We ask at which strain along [001] under uniaxial stress the volume per atom of W2Mo3 (C2/m) reaches 15.94 Å³ within 0.01 Å³, and answer this with EAM calculations in LAMMPS. We compute this quantity only at -1, 0, +1 and +2 %.

At 0 %, the calculation yields 15.82 Å³.

So far the value is too low. The known trend that stretching a crystal usually gives it more volume points toward +2 %, and the run there produces 15.94 Å³.

With this value inside the tolerance around the target of 15.94 Å³, the search concludes.